This search examines 10 crystals of space group R3m that contain phosphorus for an elastic constant C44 of 28.44 GPa, with a tolerance of 0.50 GPa. Each candidate is calculated individually with PET-OMAD-S, using UPET.

The table below lists the mean nearest-neighbour distance of the candidates, taken from earlier calculations.

| candidate | mean nearest-neighbour distance (Å) |
|---|---|
| CdGeSbP | 2.524 |
| Al5SbAs2P2 | 2.425 |
| CdPbSbP | 2.641 |
| BaSrPI | 3.166 |
| In5Sb4P | 2.734 |
| Al3In2As3P2 | 2.459 |
| CdSnAsP | 2.561 |
| CdSiSbP | 2.462 |
| Ga2In2Sb3P | 2.585 |
| CdSnSbP | 2.620 |

The choice of candidates is guided by earlier results for crystals of space group R3m that contain phosphorus, in which a larger mean nearest-neighbour distance mostly accompanies a lower elastic constant C44.

The first calculation, for Ga2In2Sb3P, gives 19.16 GPa. Since the result is too low, the search moves to a smaller mean nearest-neighbour distance. The candidate Al5SbAs2P2, whose mean nearest-neighbour distance is 2.425 Å, gives 31.41 GPa. Drawing a straight line through the two most recent results, one expects the target at a mean nearest-neighbour distance of roughly 2.464 Å. Among those left, CdSiSbP (2.462 Å) is nearest, and its result is 16.53 GPa. This is too low, so a crystal with a smaller mean nearest-neighbour distance is taken next. The choice is Al3In2As3P2, with a mean nearest-neighbour distance of 2.459 Å, and it gives 28.24 GPa. Accordingly, this is the crystal sought, and the search is concluded.